Determination of the pressure at which CaO (rock salt) attains a specified volume per atom

Calculations with PBE in the unnamed code are carried out at several values of the pressure until the volume per atom of CaO (rock salt) lies within 0.06 Å³ of 14.39 Å³. Results can be obtained at -2, -1, 0, 0.3, 0.7, 1.5, 3, 5, 7.5 and 10 GPa and at no other setting.

Starting at 0 GPa, one obtains 14.09 Å³. It is known that pressure lowers the volume per atom. With the current value too low, the appropriate next setting is therefore -1 GPa, giving 14.23 Å³. A linear estimate from the last two results places the target near -2.14 GPa. The closest setting that can be used is -2 GPa, which yields 14.37 Å³. This falls within the tolerance of the target, so the search ends.

The complete sequence of runs is tabulated below.

```json
[
  {"pressure (GPa)": 0, "volume per atom (Å³)": 14.09},
  {"pressure (GPa)": -1, "volume per atom (Å³)": 14.23},
  {"pressure (GPa)": -2, "volume per atom (Å³)": 14.37}
]
```